I am looking for a crystal among 13 crystals that contain niobium whose minimum direct gap is 3.877 eV, give or take 0.100 eV. Each candidate is calculated separately with PBEsol in VASP 6.6.1. For each candidate, the mean nearest-neighbour distance is known from earlier calculations:

```
candidate              mean nearest-neighbour distance (Å)
Cs2TaNbO6 (P4/mmm)                                  2.2176
K2Li8NbSbO10 (P1)                                   1.9896
TaNb3N4 (Cm)                                        2.2043
Ba2SrZr2Nb2O12 (R-3m)                               2.1458
ScNbPb2O6 (Pmm2)                                    2.0380
K6NbSbSe8 (R3)                                      2.7582
Li2NbBiO6 (Fm-3m)                                   2.1404
TaNbCu6Te8 (P-42m)                                  2.5857
YNbO4 (P-42_1m)                                     2.0041
TaNbO5 (Pmm2)                                       1.8867
LiScNbAlO6 (Pm)                                     1.8823
Y2TaNbO8 (P2)                                       1.9727
TaNbGeO6 (P4_2nm)                                   2.0080
```

Earlier results for crystals that contain niobium show that those with a larger mean nearest-neighbour distance mostly have a smaller minimum direct gap. This relation guides the choice among the candidates.

Starting with Li2NbBiO6, I obtain a minimum direct gap of 0.983 eV.

The value lies below the target, which points to a smaller mean nearest-neighbour distance. The next candidate is TaNbO5, with 1.8867 Å, and it yields 2.581 eV.

Below the target, so next comes LiScNbAlO6, whose mean nearest-neighbour distance is smaller at 1.8823 Å. It gives 3.880 eV.

That matches the target of 3.877 eV, and the search ends after three runs.